There are 16 crystals of four elements to choose from. We want one with a band gap of 0.834 eV, give or take 0.100 eV. Each candidate is calculated in turn with PBE+D3(BJ) in CP2K. The crystal structures were relaxed beforehand with a different method, PBEsol.

One property is known from the start: the mean atomic mass. The table lists it for every candidate.

```
candidate             mean atomic mass (u)
SrAg4CS (P-6m2)                       80.5
AgSbTeO (P3m1)                        93.3
InBAsN (R3m)                          53.6
MgZn4CdO6 (R3)                        41.2
K2Ge2I3Br3 (Cm)                       84.4
AlGa4SbP4 (Cm)                        55.2
Mg2Cd2HgSe5 (R3m)                     86.9
BaAlSiH (P3m1)                        48.4
Hg3Pb3Te4Se2 (P3m1)                  157.6
LaAl2BiO6 (P4_2/mcm)                  49.8
Cu2AgAuSn2 (I4mm)                    111.6
La2AlGaO6 (P4/mmm)                    47.1
Al4Ga2Sb3As3 (Cm)                     69.8
Ga3In3As2P4 (Cm)                      68.9
Al2In2Sb3P (P3m1)                     85.0
AlGaInP3 (Cm)                         50.7
```

Among crystals of four elements, a higher mean atomic mass mostly goes with a smaller band gap, according to earlier results. The search uses this to pick the next candidate.

We start with K2Ge2I3Br3. The result is 0.636 eV.

That falls short. Next is SrAg4CS, whose mean atomic mass is lower at 80.5 u. The calculation yields 0.000 eV.

The result for SrAg4CS moved away from the target, against the rule of thumb. So the mean atomic mass is not all that counts. The search goes on. To bring the value up, we need a lower mean atomic mass. AlGa4SbP4 has 55.2 u and gives 0.739 eV.

That matches the target of 0.834 eV. The search ends here, after three runs.